The question is which of 14 crystals that contain cadmium reaches a longitudinal speed of sound of 3.832 km/s, with a tolerance of 0.080 km/s. PET-OMAD-S calculations in UPET test one candidate at a time.

The table gives the mean atomic mass, already known, for every candidate.

| candidate | structure | mean atomic mass (u) |
|---|---|---|
| Zn4Cd2Hg2P4Br3Cl | Fmm2 | 80.4 |
| Zn3Cd3Se5S | P3m1 | 80.0 |
| CaCd2Sb2 | P-3m1 | 101.7 |
| CdIr4 | R-3m | 176.3 |
| Cd3HgS4 | P-43m | 83.3 |
| Cd4Si2GeSnN8 | P1 | 50.6 |
| Cd2SeS | Cm | 84.0 |
| Cd2SiGeAs4 | I-4 | 78.2 |
| ZnCd2SeS2 | P3m1 | 72.2 |
| Cd3HgTe4 | P-4m2 | 131.0 |
| Be3CdSe3S | R3m | 51.1 |
| Cd2AsP3 | C2 | 65.4 |
| MgCd4Te3Se2 | Imm2 | 101.5 |
| TiZnCdSe4 | I-4 | 77.4 |

The choice rests on earlier results for crystals that contain cadmium, in which a higher mean atomic mass mostly comes with a lower longitudinal speed of sound.

1. The first candidate is CaCd2Sb2, and its longitudinal speed of sound comes out as 3.349 km/s.
2. The value falls short, so the next candidate has a lower mean atomic mass: Cd3HgS4 (83.3 u), giving 3.835 km/s.

This crystal is the one that was looked for, so the search ends here.